Question: at which pressure does the Fermi velocity of TiAlCu2 (Heusler) reach 4.93 ×10⁵ m/s, within 0.01 ×10⁵ m/s? We answer this with LDA calculations in FLEUR MaX-R8.1. The crystal structures were relaxed beforehand with PBEsol. Runs can be done at 0, 4, 8 and 16 GPa and nowhere else. Any answer has to come from one of these settings.

Run 1 is at 0 GPa and gives 4.85 ×10⁵ m/s. Run one sat at the edge of the available settings. The value it gave was too low. So the search can only move one way from here. Next up is 8 GPa, which gives 5.00 ×10⁵ m/s. A linear estimate from the last two points puts the target near 4.3 GPa. We run 4 GPa, the closest setting. It gives 4.93 ×10⁵ m/s. The result falls within the tolerance. The search is done, with three runs in total.

Below is a record of each run. The first row is the first run made.

| pressure (GPa) | mean Fermi velocity (×10⁵ m/s) |
|---|---|
| 0 | 4.85 |
| 8 | 5.00 |
| 4 | 4.93 |